**Which of the crystals that contain calcium had the wanted effective electron mass**

Which of 10 crystals that contain calcium had an effective electron mass of 0.48 mₑ, within 0.01 mₑ? The effective electron mass was calculated for one candidate at a time with r2SCAN in GPAW. For each candidate, the minimum direct gap was known from previous calculations. These values are collected in the following table.

```
candidate                   minimum direct gap (eV)
CaSO4 (Cmcm)                                  7.473
CaSe (rock salt)                              3.480
Ca2PF (P-3m1)                                 0.691
CaLiBr3 (cubic perovskite)                    4.098
CaZnO2 (Cmmm)                                 2.321
CaZnIN (R3m)                                  0.715
CaZn2As2 (P-3m1)                              0.878
SrCaHfPbO6 (F-43m)                            3.344
CaTlBr3 (cubic perovskite)                    4.141
NaCaP (P-62m)                                 1.749
```

Previous calculations on crystals that contain calcium had shown a tendency for the effective electron mass to be larger when the minimum direct gap was larger. That tendency guided which candidate came next. CaSO4 was calculated first. Its effective electron mass came to 0.52 mₑ. With the result too high, the next pick was CaTlBr3, whose minimum direct gap was smaller at 4.141 eV. It gave 0.48 mₑ. This crystal met the target, and the search ended there.